Finding the share of As replaced by P that gives Ga7Sb3As4 (R3) the volume per atom we want

We want to find the share of As replaced by P at which Ga7Sb3As4 (R3) has a volume per atom of 24.67 Å³, give or take 0.08 Å³. To get there, we run PBEsol in CP2K. We can only run it at 0, 25, 50 and 75 %, so those are the settings to pick from.

Starting at 25 %, we get 25.15 Å³. The value is above the target, but one run doesn't tell us which way to move. At 50 % we get 24.68 Å³. This is close enough to 24.67 Å³, within the tolerance, so the search is done after two runs.